The target is a volume per atom of 10.42 Å³ for FeNi7 (Cmmm), with a tolerance of 0.01 Å³. We vary the strain along [001] under uniaxial stress and compute each setting with PBEsol in VASP. Runs are possible only at -2.4, -1.2, 0, +1.2 and +2.4 %, and the search therefore stays within this set.

Starting at 0 %, we find 10.47 Å³.

The current value is too high. Since stretching a crystal usually gives it more volume, the search moves to -1.2 %, which gives 10.42 Å³. That meets the tolerance, so no further run is needed.